The question was which of 8 films that contain bromine had an ionisation energy of 6.7 eV, within 0.1 eV. We calculated the ionisation energy one candidate at a time, with HSE06 in Quantum ESPRESSO. A prior relaxation with PBEsol supplied the crystal structures. The band gap of every candidate was already known from earlier calculations. Here they are.

| candidate | crystal structure | film | band gap (eV) |
|---|---|---|---|
| LiAg2BrCl2(11-20) | P3m1 | 3.8 Å | 3.931 |
| Ba2BrCl3(001) | – | 9 Å, Br at the surface | 6.196 |
| CsBr(001) | rock salt | 3.6 Å | 5.086 |
| RbBr(001) | rock salt | 17.0 Å | 5.348 |
| Li2BrF(11-20) | – | 8 Å, F at the surface | 5.929 |
| LiBr(10-10) | wurtzite | 10.7 Å | 6.041 |
| Li2IBr(11-20) | – | 8 Å, I at the surface | 5.679 |
| Li2BrCl(11-20) | – | 8 Å, Cl at the surface | 6.435 |

Among films that contain bromine, a larger band gap had mostly gone with a higher ionisation energy in earlier results. We used this to choose.

1. We started with Li2BrF(11-20). It gave 7.1 eV.
2. The result was above the target. We chose RbBr(001), whose band gap was smaller at 5.348 eV. It gave 6.6 eV.

This crystal met the target of 6.7 eV. The search ended.